We look for an electron affinity of 4.5 eV, within 0.1 eV, among 12 films with (11-20) faces that contain nitrogen. Each candidate gets its own HSE06@PBE calculation in GPAW. The crystal structures were relaxed beforehand with PBE.

The band gap of every candidate has been calculated before. These values appear in the table.

```
candidate         crystal structure   film  band gap (eV)
AlBPN(11-20)                   P3m1  6.3 Å            2.7
Al2InN3(11-20)                 P3m1  8.1 Å            2.1
GaAlN2(11-20)                   R3m  9.5 Å            3.2
GaAl3N4(11-20)                 P3m1  4.7 Å            2.9
AlN(11-20)                 wurtzite  6.3 Å            4.0
AlBN2(11-20)                   P3m1  5.7 Å            3.5
AlGaIn2N4(11-20)               P3m1  5.1 Å            1.5
LiYNCl(11-20)                   R3m  7.0 Å            2.9
Ca2NF(11-20)                   R-3m  3.5 Å            1.6
MgGeN2(11-20)                  P3m1  4.9 Å            1.9
B2PN(11-20)                    P3m1  7.2 Å            1.9
ZnSiN2(11-20)                  P3m1  6.2 Å            2.6
```

Earlier results for films with (11-20) faces that contain nitrogen show that a larger band gap mostly goes with a smaller electron affinity. This guides the choice among these candidates.

1. The search begins with Al2InN3(11-20). The result is 3.9 eV.
2. The result is below the target, so we pick a crystal with a smaller band gap. This is Ca2NF(11-20), with 1.6 eV. It yields 1.7 eV.
3. The result for Ca2NF(11-20) moved away from the target, against the rule of thumb. So the band gap is not all that counts. The search continues. Since the result is too low, the next choice is AlGaIn2N4(11-20), with a smaller band gap of 1.5 eV. The calculation gives 4.5 eV.

Its result meets the target of 4.5 eV. This crystal is the answer.